Which biaxial strain in the (001) plane gives Zr3HfO8 (P-4m2) an effective electron mass of 0.84 mₑ, to within 0.01 mₑ? Calculations with PBE in GPAW 26.7.0 are used to find out. All structures had been relaxed with PBEsol before these calculations were made. Consider only -2, -1, 0, +1 and +2 %, since runs at any other setting are not possible here.

The first run, at +1 %, gives 0.82 mₑ.

The value is below the target, and a single point gives no direction. We therefore try +2 %, which gives 0.80 mₑ.

Drawing a straight line through the last two results puts the target near 0.0 %. The closest setting available is 0 %. It gives 0.84 mₑ.

Since this agrees with the target 0.84 mₑ within the tolerance, the search stops here.

The following table lists each run in turn, from first to last.

```
strain (%)  electron mass (mₑ)
1                         0.82
2                         0.80
0                         0.84
```